We look for the biaxial strain in the (100) plane at which Cd3HgTe4 (Cm) has a mean nearest-neighbour distance of 2.800 Å, within 0.001 Å. The runs use PBEsol in VASP. The search is limited to -1, 0, +1 and +2 %. Runs at other settings are not possible.

Starting at 0 % yields 2.812 Å.

Because stretching a crystal usually moves its atoms apart, a result that is too high calls for a move toward −1 %. That run gives 2.800 Å.

The value is close enough. The search ends after two runs.